At which share of Si replaced by Ge does Si3Sn (R3m) reach a mean nearest-neighbour distance of 2.487 Å, within 0.004 Å? PBE calculations in CP2K answer this. The available settings are 0, 33.3, 66.7 and 100 %, and no others.

A first run at 66.7 % yields 2.494 Å. The value exceeds the target. A second run at 33.3 %, to find the direction, gives 2.485 Å. The target of 2.487 Å is met within the tolerance, and the search stops here.